This entry searches for the shear strain between [110] and [001] at which the minimum optical phonon frequency of BaSnO3 (cubic perovskite) is 122 cm⁻¹, allowing 1 cm⁻¹. PBEsol calculations in VASP supply the values. The setup allows runs at 0, +1.5, +3 and +4.5 %, with no settings in between or beyond these.

The run at +1.5 % comes out at 116 cm⁻¹.
That is lower than wanted. A second run at +3 %, to find the direction, gives 110 cm⁻¹.
A straight line through the last two runs reaches the target at about 0.0 %. The nearest available setting is 0 %, which gives 121 cm⁻¹.
With this result inside the tolerance, the search is complete after three runs.